Among 9 crystals of space group P-6m2, which one has a longitudinal speed of sound of 4.825 km/s, within 0.100 km/s? PET-OMat-S calculations in UPET 0.3.1 are run for one candidate at a time.

Earlier calculations give the mean nearest-neighbour distance of each candidate:

```
candidate	mean nearest-neighbour distance (Å)
Co2NiCu	2.475
ZnNi4Pb	2.449
Ta5MoN6	2.226
Ti4AlSiC2	2.282
CoRhRu2	2.575
Lu2NiSi3	2.524
TaMoN2	2.196
InCu2Sb	2.614
Co2SbP	2.390
```

For crystals of space group P-6m2, earlier results indicate that the longitudinal speed of sound is mostly lower where the mean nearest-neighbour distance is larger. The search uses this to decide which candidate to try.

First candidate: InCu2Sb, with 3.926 km/s.

Too low. Next is a crystal with a smaller mean nearest-neighbour distance, Lu2NiSi3 at 2.524 Å. Result: 4.506 km/s.

A straight line through the last two points meets the target near a mean nearest-neighbour distance of 2.474 Å. Among those left, Co2NiCu is nearest with 2.475 Å. Its result is 5.641 km/s.

The search ended without a match after three runs. The results so far and the search rule place the wanted mean nearest-neighbour distance between 2.475 Å and 2.524 Å. None of the untried candidates falls in that range. The closest result was that of Lu2NiSi3, with 4.506 km/s.